Our target is a density of 4.291 g/cm³ for Sc3GeC2 (P6_3/mmc), within 0.007 g/cm³, and the setting to vary is the biaxial strain in the (11-20) plane. Each run is a PBEsol calculation in the unnamed plane-wave code. Any answer has to come from a short list, since runs are available at -2.25, -1.5, -0.75 and 0 % and nowhere in between.

We begin at -2.25 %, which yields 4.344 g/cm³.

At this point the value is too high. It is well established that stretching a crystal usually lowers its density, so -1.5 % is the sensible next step. It gives 4.306 g/cm³.

We are heading the right way but have not gone far enough, so -0.75 % comes next. It gives 4.273 g/cm³.

Neither -1.5 % nor -0.75 % will do, although the target of 4.291 g/cm³ sits between their results. These are neighbouring settings, so nothing in between is available. The best that can be offered is -1.5 %, at 4.306 g/cm³, while a linear estimate places the ideal setting near -1.16 %.